# Searching crystals of space group C222_1 for a wanted effective hole mass

The target was an effective hole mass of 0.870 mₑ, within 0.080 mₑ. The candidates were 9 crystals of space group C222_1. I calculated one at a time, with PBEsol in VASP.

Below is what earlier calculations give for the band gap of each candidate.

\begin{tabular}{lr}
\hline
candidate & band gap (eV) \\
\hline
AlGaInAs3 & 0.528 \\
Na2MgSiO4 & 3.658 \\
Ga2InP3 & 1.235 \\
Li2BeSiO4 & 5.653 \\
Al3AsP2 & 1.369 \\
MgZnHgTe3 & 0.829 \\
AlIn2As3 & 0.361 \\
MgZnCdS3 & 2.007 \\
BaTiO3 & 1.980 \\
\hline
\end{tabular}

Among crystals of space group C222_1, a larger band gap mostly goes with a larger effective hole mass. That guides the choice here.

I started with BaTiO3, which gave 2.094 mₑ. The result was above the target. So I went to a smaller band gap and chose AlIn2As3 (0.361 eV). That gave 0.085 mₑ. The last two results, on a straight line, call for a band gap near 0.994 eV. Among the remaining crystals, MgZnHgTe3 is closest with 0.829 eV. Its result was 0.216 mₑ. That is too low, so I picked a crystal with a larger band gap: Al3AsP2, at 1.369 eV. It gave 0.307 mₑ. The search came up empty after four runs. For a target of 0.870 mₑ, the results and the search rule say the band gap should lie between 1.369 eV and 1.980 eV. No untried candidate does. Al3AsP2 was the closest, at 0.307 mₑ.